Volume per atom of CsPbBrCl2 (P4/mmm) as a function of biaxial strain in the (100) plane: locating a target value

This section determines, by r2SCAN calculations in VASP, the biaxial strain in the (100) plane that brings the volume per atom of CsPbBrCl2 (P4/mmm) to 36.4 Å³ with a tolerance of 0.1 Å³. Calculations can be run only at the following settings: -3, -2, -1 and 0 %.

Run one is made at 0 % and gives 38.2 Å³. It is known that stretching a crystal usually gives it more volume. With the present value too high, the search therefore moves to -1 %, which returns 37.6 Å³.

Fitting a straight line to the last two results puts the target at roughly -3.0 %. The closest setting that can be used is -3 %, and it gives 36.3 Å³. The result is within tolerance, which concludes the search.

For reference, the runs are summarised below in the sequence in which they were made.

```
strain (%)  volume per atom (Å³)
0                           38.2
-1                          37.6
-3                          36.3
```